Problem: among 14 films with (001) faces, find one with an ionisation energy within 0.10 eV of 8.22 eV. Method: r2SCAN, in the unnamed code, calculating one candidate after another.

Earlier calculations give the band gap of each candidate, listed in the table below.

| candidate | crystal structure | film | band gap (eV) |
|---|---|---|---|
| BaO2(001) | I4/mmm | 6.9 Å | 2.95 |
| MgH2(001) | rutile | 4.5 Å | 3.70 |
| Ag2SeO4(001) | Fddd | 9.4 Å | 1.25 |
| KAgSiO3(001) | C2/c | 7.5 Å | 2.73 |
| GaCl2(001) | Pnna | 14.2 Å | 4.34 |
| BaTiS4(001) | C2/c | 5.6 Å | 1.84 |
| Mg4VO5(001) | I4/m | 6.4 Å | 0.38 |
| SiO2(001) | rutile | 5.3 Å | 5.14 |
| CdSb(001) | Pbca | 8.7 Å | 0.98 |
| TaInSe2S2(001) | P2_1/c | 6.3 Å | 0.97 |
| ScN(001) | rock salt | 15.8 Å | 0.33 |
| SrHfO3(001) | Pnma | 11.5 Å | 4.26 |
| BaMoO4(001) | I4_1/a | 9.5 Å | 4.41 |
| InSb(001) | Pa-3 | 11.9 Å | 0.40 |

Earlier calculations on films with (001) faces show that the ionisation energy mostly increases with the band gap. This rule, which we apply only to films with (001) faces, guides the choice.

1. We start with CdSb(001). The calculation gives 4.66 eV.
2. The result is below the target. The next candidate should have a larger band gap, so we take SiO2(001) (5.14 eV) and obtain 8.25 eV.

This crystal meets the requirement, and we stop here after two runs.